I am looking for the pressure at which the band gap of Al2GaInN4 (P-6m2) comes to 1.93 eV (within 0.01 eV), using r2SCAN+D3(BJ)-ATM+SOC in the unnamed plane-wave code. Runs are possible only at 0, 2, 4, 6 and 8 GPa, so the answer has to come from these settings.

At 8 GPa I get 2.02 eV. Since the first value, taken at one end of the available settings, was too high, the remaining candidates all lie on a single side. Next comes 6 GPa, and it gives 1.98 eV. Fitting a line to the last two runs puts the target at about 3.5 GPa, so I went to 4 GPa as the nearest setting. It gives 1.94 eV. Since this is within the tolerance, no further runs were needed.